Which biaxial strain in the (001) plane gives Al2InFe3Co6 (Immm) a volume per atom of 11.31 Å³, within 0.03 Å³? Each run is a PBEsol calculation in VASP 6.6.1. Calculations can be done at -3.6, -2.4, -1.2 and 0 % only.

First run at 0 %: 11.67 Å³. Current value: too high. It is known that stretching a crystal usually gives it more volume. This points to -2.4 % as the next setting, and it gives 11.30 Å³. That is near enough to 11.31 Å³, so the search ends after two runs.